Using WC in SIESTA, we search for the biaxial strain in the (001) plane at which the volume per atom of Zn3CdTe4 (Cm) equals 30.10 Å³ within 0.03 Å³. You can only run the calculation at the following settings: -2.25, -1.5, -0.75 and 0 %.

At -2.25 %, the first calculation gives 29.49 Å³.

We move to -1.5 %, since the value so far is too low and stretching a crystal usually gives it more volume. This run gives 29.69 Å³.

A linear estimate based on the last two runs points to about +0.04 %. We take the nearest available setting, 0 %, which gives 30.11 Å³.

We are within the tolerance now, so the search stops here after three runs.